## The band gap of crystals that contain lutetium and the selection of a candidate

The search covered 10 crystals that contain lutetium, and the aim was a band gap of 4.4 eV, within 0.2 eV. The band gap was obtained for each candidate in turn with PBEsol in FLEUR.

Already known for all candidates was the mean atomic mass, as shown in the following table.

| candidate | structure | mean atomic mass (u) |
|---|---|---|
| LuAu | CsCl type | 186.0 |
| Lu2CdS4 | spinel | 84.4 |
| Lu2InSbO6 | R3 | 68.3 |
| Lu2CoRu5B4 | Cmmm | 79.8 |
| LuAl2BiO6 | Fm-3m | 53.4 |
| LuYScAlO6 | R3 | 43.2 |
| LaLuO3 | Imma | 72.4 |
| LaLuN2 | P4/mmm | 85.5 |
| La2LuYO6 | P3m1 | 63.8 |
| Lu2ZnS4 | spinel | 77.7 |

For crystals that contain lutetium, earlier work had found that the band gap tended to be smaller when the mean atomic mass was higher. This served as a guide in choosing candidates.

Starting with LuAu, the calculation gave 0.0 eV.

The result fell short of the target, and a candidate with a lower mean atomic mass was chosen, LaLuN2 at 85.5 u. This gave 0.0 eV.

Too low a value led to LuYScAlO6, whose mean atomic mass of 43.2 u was lower. The calculation gave 4.4 eV.

This result met the target of 4.4 eV within the tolerance, so the crystal sought had been identified after three runs.